For SrTe (rock salt), the strain along [001] under uniaxial stress is sought at which the band gap equals 2.982 eV within a tolerance of 0.006 eV. The band gap is calculated with G0W0@PBE using ABINIT. The underlying structures are those obtained from an earlier relaxation with PBE. Calculations are available only at -2.4, -1.2, 0, +1.2 and +2.4 %.

Starting at +1.2 %, the calculation gives 2.962 eV. The value lies below the target, but with only one point the direction in which to proceed is undetermined. A run at -1.2 % gives 2.905 eV.

On a linear estimate from the last two points, the target would be met at about +2.0 %. A run at +2.4 %, the nearest setting available, gives 2.981 eV. This lies within the tolerance, and no further runs are required.